Which of 12 crystals that contain gallium has a formation energy of −1.273 eV/atom? A deviation of up to 0.050 eV/atom is accepted. The formation energy is computed with PBEsol in VASP, for one crystal after another. For each candidate, the volume per atom is already known from earlier calculations. The table shows these values.

```
candidate   structure  volume per atom (Å³)
Sc4AlGaN6        Cmmm                  10.5
Mn4Ga5Ni       P4/mmm                  12.6
Y2ScAlGaN5         Cm                  11.7
Mg14GaMo         Amm2                  20.7
La2GaAu4Sb       R-3m                  22.1
Ta3GaRu2       P4/mmm                  15.9
AlGaS3            R32                  17.5
MgGaInSnN4         Pm                  13.6
GaIn2SbAs2      I-4m2                  28.3
GaAuO2           R-3m                  12.0
Ga3In2P5          R3m                  22.2
Ga4BiSb3         Pmm2                  29.3
```

Among crystals that contain gallium, a larger volume per atom mostly goes with a higher formation energy. The search uses this to choose the next candidate. Candidate one is Ga3In2P5. It yields −0.289 eV/atom. The value is too high. Y2ScAlGaN5 is calculated next, because its volume per atom of 11.7 Å³ is smaller. The result is −1.333 eV/atom. The linear estimate through the last two points is a volume per atom of about 12.3 Å³. No remaining candidate matches it exactly. Mn4Ga5Ni is nearest, at 12.6 Å³, and gives −0.206 eV/atom. The target is lower than this result. The next choice is GaAuO2, whose volume per atom is smaller, at 12.0 Å³. It gives −1.248 eV/atom. The sought crystal has been found. No further candidates are checked.